**How biaxial strain in the (0001) plane controls the in-plane stress of GePbB2O6 (R-3)**

At what biaxial strain in the (0001) plane does the in-plane stress of GePbB2O6 (R-3) reach 8.6 GPa, within 0.8 GPa? Calculations with PBEsol in VASP 6.6.1 answer this. The choice of settings is fixed. Calculations can be done at -3, -1.5, +1.5 and +3 %, and at no other values.

Run one is at −1.5 %. It yields −3.9 GPa.
We know that more stretching needs more tensile stress. The current value is too low. This points to +3 % as the next setting. The result is 8.2 GPa.
This is within the tolerance. The search ends.